At which biaxial strain in the (0001) plane does the volume per atom of Hf2CrN3 (P-3m1) reach 11.01 Å³ within 0.02 Å³? Determined by calculations with PBE in VASP. The available settings are limited to 0, +1.5, +3 and +4.5 %.

At +1.5 %: 10.84 Å³. The value so far is too low. Since stretching a crystal usually gives it more volume, the next setting is +4.5 %, which gives 11.15 Å³. A straight line through the last two results points to about +3.1 %. The nearest setting, +3 %, gives 11.00 Å³. The search is complete after three runs, as this result lies within tolerance.